I searched for the share of Zn replaced by Mg at which the calculated entropy at 298 K of ZnO (zinc blende) equals 21.74 J/(K·mol of atoms) within 0.40 J/(K·mol of atoms). All runs used PBEsol in VASP. Only a fixed set of settings could be run, namely 0, 25, 50, 75 and 100 %.

My first calculation was made at 0 % and gave 22.55 J/(K·mol of atoms). At the extreme setting used first, the result came out too high. This left settings on one side only, and the following run, at 50 %, gave 18.73 J/(K·mol of atoms). The results at 0 % and 50 % enclose the target. A run at 25 %, between them, gave 20.65 J/(K·mol of atoms). The search ended without a match. The target of 21.74 J/(K·mol of atoms) falls between the results for the neighbouring settings 0 % and 25 %, but both lie outside the tolerance. I report 0 % as the closest, at 22.55 J/(K·mol of atoms), and linear interpolation places the target near 11 %.